Adjusting the pressure to set the lattice parameter c of Cd4CuAs3 (P-6m2)

Calculations with PBEsol in VASP 6.6.1 were made to find at which pressure the lattice parameter c of Cd4CuAs3 (P-6m2) would come to 8.8506 Å, with a tolerance of 0.0100 Å. No settings other than 0, 0.5, 1, 1.5 and 2 GPa could be used for the runs.

Starting at 0.5 GPa, the calculation gave 8.7850 Å.
The value obtained so far was too low. Since pressure usually shortens the lattice parameters, the next run used 0 GPa, which gave 8.8453 Å.
The result was therefore close enough to the target of 8.8506 Å, and no further runs were made.